The question here is the strain along [001] under uniaxial stress at which the minimum direct gap of HfSnO4 (Cmmm) comes to 3.93 eV, within 0.01 eV. It is answered by calculations with G0W0@PBE in ABINIT. The structures entering these calculations are those obtained earlier by relaxation with PBEsol. Calculations can be done at -2.4, -1.2, 0, +1.2 and +2.4 % and at no other setting.

Starting at -1.2 %, the result is 4.07 eV.
This is too high, and one run does not show which way to go, so a second run is made at -2.4 %. It gives 4.13 eV.
A straight line through the two latest results crosses the target near +1.6 %. The closest available setting is +1.2 %, and it yields 3.93 eV.
With this value the target of 3.93 eV is met, and no further run is needed.